Screening crystals with the rock-salt structure that contain tellurium for a given bulk modulus

This section looks for a bulk modulus of 41 GPa, within 1 GPa, among 8 crystals with the rock-salt structure that contain tellurium. We compute the bulk modulus of each candidate separately, with PBEsol in VASP. For each candidate, the volume per atom is known from earlier work. The table collects these results.

```
candidate,volume per atom (Å³)
BaTe,42.3
MgTe,25.8
SrTe,36.2
CdTe,27.1
GeTe,25.8
YTe,28.1
BeTe,18.7
SnTe,31.1
```

The choice follows a trend seen in earlier results for crystals with the rock-salt structure that contain tellurium. Those with a larger volume per atom mostly have a lower bulk modulus. The first candidate is GeTe. Its bulk modulus comes out at 57 GPa. This is too high. So a crystal with a larger volume per atom is next: SnTe, with a volume per atom of 31.1 Å³. It gives 47 GPa. The last two results suggest, on a straight line, a volume per atom of about 34.3 Å³. So SrTe comes next, with 36.2 Å³. It gives 36 GPa. The target was 41 GPa. By the data and the search rule, the wanted volume per atom lies between 31.1 Å³ and 36.2 Å³. None of the remaining candidates lies in this range. The closest was SrTe, at 36 GPa. So the search found no crystal.